# Candidate search for a specified mean nearest-neighbour distance among crystals of space group P4mm

Calculations with PBEsol in the unnamed plane-wave code were run on one candidate at a time to find which of 10 crystals of space group P4mm had a mean nearest-neighbour distance of 2.540 Å, within 0.030 Å. Values of mean atomic mass, available in advance for all candidates, are listed here.

```
candidate     mean atomic mass (u)
LaInAg2Se2O2                  82.4
CoCuPtRu                     104.7
CuPtMo2                      112.6
Ga2CoNi                       64.3
CaTi2PbO6                     43.9
Cs2Pb2Br3Cl3                 102.6
Al3NiCuIr                     65.9
Ti3VCN3                       31.1
Hf2Si2SeS                     87.4
TiTaAlMo                      87.9
```

Among crystals of space group P4mm, a higher mean atomic mass had mostly gone with a larger mean nearest-neighbour distance in earlier results, and the choice was guided by this.

For the first candidate, CuPtMo2, the calculated mean nearest-neighbour distance was 2.621 Å. Since the last result exceeded the target, CoCuPtRu was tried next, as its mean atomic mass of 104.7 u was lower. It gave 2.548 Å. This crystal met the tolerance, and the search ended with it. In total, two runs were made.